Which biaxial strain in the (110) plane brings LaCuSeO (P4/nmm) to the desired volume per atom

The task was to determine the biaxial strain in the (110) plane that brings the volume per atom of LaCuSeO (P4/nmm) to 18.01 Å³ within 0.01 Å³. I used PET-MAD-S 1.6 in UPET 0.3.1 for this. Only the settings -1.5, -1, -0.5 and 0 % can be run, and no values in between.

The calculation at 0 %, the first of the series, gave 18.10 Å³. It is known that stretching a crystal usually gives it more volume. As the value was too high, the next run used -1 %, and the result was 17.91 Å³.

On a straight line through the two latest runs, the target falls at about -0.47 %. The run at -0.5 %, the closest available, gave 18.01 Å³. With this result the target is met within the tolerance, after three runs.

The runs described above are listed below in the order in which they were made.

| strain (%) | volume per atom (Å³) |
|---|---|
| 0 | 18.10 |
| -1 | 17.91 |
| -0.5 | 18.01 |